Determination of the biaxial strain in the (001) plane that yields a prescribed strain normal to the plane in Al2SbAs (P-4m2)

Calculations with PBEsol in VASP are used to find the biaxial strain in the (001) plane for which Al2SbAs (P-4m2) attains a strain normal to the plane of 1.097 %, to within 0.200 %. The settings considered here are restricted to -2, -1, +1 and +2 %.

The search is begun at +2 %, where −2.065 % is found. It is known that a crystal that is stretched in a plane usually gets thinner across it. With the current value too low, the calculation was therefore repeated at +1 %, which yielded −1.020 %. A straight line through the last two runs reaches the target at about −1.0 %. The nearest available setting, −1 %, gives 0.999 %. The result is therefore sufficiently close to the target of 1.097 %, and no further runs were needed.

In the table below, the runs are reproduced in the order in which they were made.

| strain (%) | normal strain (%) |
|---|---|
| 2 | −2.065 |
| 1 | −1.020 |
| −1 | 0.999 |